At which pressure does the change in volume per atom of SrCaHf2O6 (P4/mmm) come to -3.13 %, within 0.20 %? We answer this with calculations using PET-MAD-S 1.6 in UPET 0.3.1. Runs are possible only at 2, 4, 6 and 8 GPa, and the search therefore stays within this set.

We begin with a run at 2 GPa. It gives -1.08 %.

The first run uses the outermost setting and returns a value that is too high, so every remaining candidate lies on one side of it. The next run uses 4 GPa and gives -2.12 %.

The last two runs define a line that meets the target at roughly 5.9 GPa. We take the nearest setting, 6 GPa, and get -3.12 %.

The result meets the target of -3.13 % within the tolerance, so the search stops here.

The table below lists all runs described above, in the order in which we make them.

| pressure (GPa) | change in volume (%) |
|---|---|
| 2 | -1.08 |
| 4 | -2.12 |
| 6 | -3.12 |